At which biaxial strain in the (001) plane does the density of In2Ni3Sb2 (C2/m) come to 8.9 g/cm³, within 0.1 g/cm³? To answer this, PBEsol calculations are run in VASP at several settings. Calculations are possible at -1.5, 0, +1.5 and +3 %. Settings in between these values are not covered.

The first run, at 0 %, gives 8.7 g/cm³.

The current result is too low. Since stretching a crystal usually lowers its density, the next setting is chosen on the side that corrects this, which is -1.5 %. It gives 8.9 g/cm³.

This result is within the tolerance, so the search ends here.